Calculations with PBEsol in VASP are made for one candidate after another, to find which of 10 crystals of space group P-6m2 has a maximum zone-centre phonon frequency without LO shift of 350.74 cm⁻¹ within 10.00 cm⁻¹.

Earlier calculations give the bulk modulus of each candidate, listed below.

| candidate | bulk modulus (GPa) |
|---|---|
| TaMoC2 | 339.6 |
| Lu2GaInO6 | 173.7 |
| Al3Ni | 105.3 |
| BaLiAs | 37.5 |
| AlGaIn2S6 | 82.8 |
| SrLiAs | 40.9 |
| CuAgBi2O4 | 103.3 |
| KPb2PCl2 | 34.7 |
| CaLiAs | 45.1 |
| ZrHfC2 | 243.3 |

Previous calculations on crystals of space group P-6m2 show a tendency for the maximum zone-centre phonon frequency without LO shift to be higher when the bulk modulus is higher, and this informs the selection.

The calculation for ZrHfC2, the first candidate, gives a maximum zone-centre phonon frequency without LO shift of 636.81 cm⁻¹. Since the result is too high, AlGaIn2S6 is chosen next for its lower bulk modulus of 82.8 GPa. The result is 443.22 cm⁻¹. The value lies above the target. The next candidate has a lower bulk modulus: KPb2PCl2, at 34.7 GPa, which gives 235.30 cm⁻¹. The last two results, joined by a straight line, point to a bulk modulus near 61.4 GPa. The closest remaining candidate, CaLiAs (45.1 GPa), gives 457.60 cm⁻¹. The result exceeds the target, so the search turns to a lower bulk modulus. With BaLiAs, whose bulk modulus is 37.5 GPa, the value is 357.69 cm⁻¹. This crystal fulfils the requirement. No further candidates are examined.